**Search over biaxial strain in the (11-20) plane for a target mean nearest-neighbour distance in WTeO6 (P6/mmm)**

Calculations with PBEsol in VASP serve to locate the biaxial strain in the (11-20) plane at which WTeO6 (P6/mmm) reaches a mean nearest-neighbour distance of 1.917 Å, within 0.002 Å. The available settings were limited to -1.2, 0, +1.2 and +2.4 %.

The search begins at 0 %, with a result of 1.906 Å.

The value so far is too low. Since stretching a crystal usually moves its atoms apart, the next setting is +1.2 %, which gives 1.917 Å. Here the target of 1.917 Å is met within the tolerance, after two runs in total.